Which biaxial strain in the (001) plane gives Si2CN4 (Aea2) a density of 1.96 g/cm³? We accept any result within 0.01 g/cm³. To find out, we run GFN1-xTB calculations in tblite. Only the following settings can be chosen for a run: 0, +1.2, +2.4 and +3.6 %.

At 0 %, the first calculation yields 2.06 g/cm³.

The current value is too high. Here the physics helps, since stretching a crystal usually lowers its density. The next setting is therefore +1.2 %. It gives 2.03 g/cm³.

The last two runs define a straight line. That line hits the target near +4.0 %. We run at +3.6 %, the nearest setting, and obtain 1.97 g/cm³.

This value lies within the tolerance. The search ends after three runs.